## Setting the c-axis Drude plasma energy of MoP (WC type) by adjusting the pressure

Question: for which pressure is the c-axis Drude plasma energy of MoP (WC type) equal to 6.17 eV, within 0.01 eV? I settle it with calculations at the PBEsol level in GPAW. Runs are only possible at 0, 1.5, 3 and 4.5 GPa.

My first calculation is at 0 GPa, and the result is 6.07 eV. I began with the setting at the end of the range. The value there is too low, so the remaining candidates all lie on one side, and I continue with 1.5 GPa, which gives 6.12 eV. From the last two points, a straight line gives roughly 3.0 GPa. The closest setting I can use is 3 GPa, and it gives 6.17 eV. With this I have met the target of 6.17 eV after three runs.